The question here is at which pressure the mean nearest-neighbour distance of HfBrN (Pmmn) reaches 2.2921 Å, within 0.0020 Å. We answer it with PET-OMat-S+D3(BJ) calculations in UPET. Keep in mind that calculations can be run only at 0, 2, 4, 6 and 8 GPa, so the answer has to be one of these settings.

A first run at 4 GPa yields 2.3020 Å.

The result so far is too high, and pressure usually brings the atoms closer together. On that basis the search continues with 6 GPa, which returns 2.2921 Å.

With this result inside the tolerance, the search is complete. It took two runs in total.